For Al3GaAs2P2 (Pm), the question is which strain along [010] under uniaxial stress gives a density of 3.511 g/cm³, within 0.004 g/cm³. Calculations with r2SCAN, run in VASP 6.6.1, are used to answer it. The data set covers the settings -4.5, -3, -1.5 and 0 % and no others.

We begin at 0 %, where the calculation gives 3.486 g/cm³. The value so far is too low. Since stretching a crystal usually lowers its density, the next setting to try is -1.5 %, which gives 3.513 g/cm³. This meets the target within the tolerance, and the search stops after two runs.